At what biaxial strain in the (010) plane does the mean nearest-neighbour distance of Mn3Cd2O8 (C2/m) come to 1.886 Å within 0.002 Å? I determined this with LDA calculations in GPAW. The available runs cover -3, -1.5, 0, +1.5 and +3 % and nothing in between.

The run at +3 % comes out at 1.925 Å. With the value too high, I used what is known from physics: stretching a crystal usually moves its atoms apart. That pointed me to +1.5 %, and the run gave 1.915 Å. Drawing a straight line through the last two results puts the target at about −2.9 %. At −3 %, the nearest setting I can use, the result is 1.886 Å. This lies close enough to the target of 1.886 Å, and I stopped after three runs.